The question here is at which pressure the mean nearest-neighbour distance of GeO2 (Pa-3) reaches 1.9123 Å, within 0.0010 Å. We answer it with PBEsol calculations in Quantum ESPRESSO. The available settings are 0, 3, 6 and 12 GPa, and no others can be run.

The first result, at 0 GPa, is 1.9262 Å.

So far the result is too high. The physics helps here: pressure usually brings the atoms closer together. Following that, we go to 3 GPa, which gives 1.9190 Å.

Drawing a straight line through the last two results puts the target near 5.8 GPa. We run the closest setting, 6 GPa, and get 1.9122 Å.

With that, the result is inside the tolerance and no further runs are needed.